A target volume per atom among crystals that contain calcium

Target: a volume per atom of 18.658 Å³, give or take 0.700 Å³. Candidates: 11 crystals that contain calcium. Method: PBE in VASP, one crystal per run. Known beforehand, the mean atomic mass of the candidates:

| candidate | structure | mean atomic mass (u) |
|---|---|---|
| CaTiSeO2 | Amm2 | 39.78 |
| CaGaGeH | P3m1 | 45.86 |
| CaMn2Ni | C2/m | 52.16 |
| Ca2Si3C | R32 | 29.40 |
| Ca3Se2S | P3m1 | 51.71 |
| Ca2Ni12As4P3 | P-6 | 56.05 |
| Ca2MgCdO4 | P3m1 | 35.11 |
| Ca3La | Cu3Au type | 64.79 |
| SrCaZrTiO6 | F-43m | 36.28 |
| CaBHO3 | P2_1/c | 16.65 |
| Ca2Sn | P6_3/mmc | 66.29 |

The choice is guided by earlier results for crystals that contain calcium, in which a higher mean atomic mass mostly meant a larger volume per atom.

1. The first run, for Ca2MgCdO4, gives 15.404 Å³.
2. Too low. So next a crystal with a higher mean atomic mass: CaTiSeO2, whose mean atomic mass is 39.78 u. It gives 16.644 Å³.
3. A linear estimate puts the required mean atomic mass at about 47.36 u. Among the remaining crystals CaGaGeH, at 45.86 u, is nearest. Its result is 17.913 Å³.
4. On a straight line through the last two points, the target needs a mean atomic mass of roughly 49.43 u. Nearest among those left: Ca3Se2S, at 51.71 u. It gives 25.676 Å³.

After four runs, the search ends without a match. The rule behind the search, together with the results, puts the mean atomic mass of the wanted crystal between 45.86 u and 51.71 u, and no candidate we have not yet tried lies in that interval. The nearest result was for CaGaGeH, with 17.913 Å³.